Among 10 crystals of space group Cm that contain tin, one with a density of 8.66 g/cm³ (tolerance 0.10 g/cm³) is wanted. Candidates are calculated singly with PET-MAD-S 1.6 in UPET. The mean atomic mass is available for each candidate beforehand:

\begin{tabular}{lr}
\hline
candidate & mean atomic mass (u) \\
\hline
Si6GeSnC8 & 28 \\
ZnCu2SnSe3S & 73 \\
ZnAg2SnSe3S & 84 \\
Si7Ge3Sn2 & 54 \\
SiGe2Sn3 & 88 \\
GeSnC2 & 54 \\
ZnAu2SnSe3S & 106 \\
In4Ag5Sn & 112 \\
Sc2GeSnTe5 & 102 \\
Si2GeSn2C3 & 50 \\
\hline
\end{tabular}

In earlier results for crystals of space group Cm that contain tin, the density is mostly higher where the mean atomic mass is higher. The search relies on this within these crystals.

Starting with ZnAg2SnSe3S, we obtain a density of 5.47 g/cm³. The result is below the target. We move to a higher mean atomic mass and try In4Ag5Sn (112 u), which gives 8.66 g/cm³. With this result, the sought crystal is found and the search is complete.